We screened 13 crystals that contain selenium for a longitudinal speed of sound of 4.23 km/s, within 0.07 km/s, by calculating one candidate at a time with PET-OMAD-S in UPET 0.3.1. The following table contains the mean atomic mass of all candidates, which was known in advance.

```
candidate           mean atomic mass (u)
NaNbSe2 (P6_3/mmc)                    68
Mg3CdSeS3 (R3m)                       45
BiSe3 (P4/mmm)                       111
Pd2TeSe (P-6m2)                      105
Li2In4Bi2SeS3 (C2)                    89
Mg5TeSe4 (Imm2)                       57
Zn3BeSeS3 (P3m1)                      48
Zn3CdSe3S (R3m)                       72
GeSn2Te2Se2 (C2/m)                   103
ZnCd3TeSe2S (Amm2)                    90
RuTeSe (Pmn2_1)                      103
Li2TaVSe6 (R3)                        72
Mg2ZnCdSeS3 (Cm)                      50
```

Candidates were chosen according to earlier findings for crystals that contain selenium, in which a higher mean atomic mass mostly accompanied a lower longitudinal speed of sound.

The calculation for Li2In4Bi2SeS3, the first candidate, yielded 3.05 km/s. The result fell short of the target, so a candidate with a lower mean atomic mass was calculated next. For Zn3BeSeS3, with 48 u, the result was 5.43 km/s. A linear estimate from the last two results indicated a mean atomic mass of about 69 u. The nearest remaining candidate, NaNbSe2 (68 u), yielded 4.52 km/s. The value lay above the target, and the search moved to a higher mean atomic mass. The candidate Zn3CdSe3S, with a mean atomic mass of 72 u, gave 4.26 km/s. The search among crystals ended here, as this candidate matched the target within the tolerance.